Which thickness of a film with (010) faces brings the electron affinity of CaF2 (Pmc2_1) to 1.796 eV, within 0.030 eV? Calculations with r2SCAN, carried out in GPAW 26.7.0, settle this. The settings open to calculation are 4.2, 8.3, 12.5 and 16.7 Å.

The first run, at 12.5 Å, gives 1.851 eV. The first result is too high. A second run at 4.2 Å is needed to see the trend, and it gives 2.392 eV. This moved the result further from the target. The opposite side is tried next, at 16.7 Å, with a result of 1.779 eV. This value is close enough to the target of 1.796 eV. No further run is needed.